Finding the share of Na replaced by K that gives Na6MnCl8 (Fm-3m) the wanted formation energy

To find out at which share of Na replaced by K the formation energy of Na6MnCl8 (Fm-3m) equals -1.808 eV/atom within 0.006 eV/atom, a series of PBEsol runs was made in the unnamed code. The available runs cover 0, 33.3, 66.7, 83.3 and 100 %, and nothing in between or beyond.

The first run, at 100 %, gives -1.819 eV/atom. At the end of the range, the first run gave a value that is too low. That leaves settings on one side only. Next is 66.7 %, which gives -1.752 eV/atom.

Somewhere between 66.7 % and 100 % the target is reached. A run at 83.3 %, in that range, gives -1.789 eV/atom. Neither 83.3 % nor 100 % gives a result within the tolerance, although the target of -1.808 eV/atom lies between them and no setting sits in between. The best available is 100 %, which gives -1.819 eV/atom. Drawing a straight line between the two results, the target would be reached at roughly 94 %.